# Search among crystals of space group P3m1 for a target elastic constant C44

The question is which of 15 crystals of space group P3m1 has an elastic constant C44 equal to 13.8 GPa to within 3.0 GPa. Candidates are calculated one after another with MACE-MPA-0, using MACE. Values of volume per atom for all candidates are available from earlier calculations and are given in the table.

<table>
<tr><th>candidate</th><th>volume per atom (Å³)</th></tr>
<tr><td>Co3Ir2Ru</td><td>12.911</td></tr>
<tr><td>Al2InSb3</td><td>31.828</td></tr>
<tr><td>CoPb2TeSe2</td><td>25.182</td></tr>
<tr><td>ZrTiCrN3</td><td>9.952</td></tr>
<tr><td>Al2GaB3Sb6</td><td>23.727</td></tr>
<tr><td>MgHfN2</td><td>12.570</td></tr>
<tr><td>In2SbP</td><td>31.151</td></tr>
<tr><td>Al2GaB3P6</td><td>15.946</td></tr>
<tr><td>Al2CS</td><td>15.656</td></tr>
<tr><td>GaInBiP</td><td>30.134</td></tr>
<tr><td>Al2GaB3As6</td><td>18.572</td></tr>
<tr><td>Ga2InAsP2</td><td>23.775</td></tr>
<tr><td>AlGaBP3</td><td>17.744</td></tr>
<tr><td>SnPb2SeS2</td><td>27.492</td></tr>
<tr><td>ZnHgSe2</td><td>27.156</td></tr>
</table>

The choice is guided by earlier results for crystals of space group P3m1: in these, the elastic constant C44 is mostly lower where the volume per atom is larger.

Run 1, Al2GaB3As6: 31.9 GPa.

To lower the result, Al2GaB3Sb6 is chosen, whose volume per atom is larger (23.727 Å³). Its value is 25.9 GPa.

Above target. Selecting a larger volume per atom: ZnHgSe2, volume per atom 27.156 Å³, result 14.2 GPa.

This crystal meets the criterion, which concludes the search.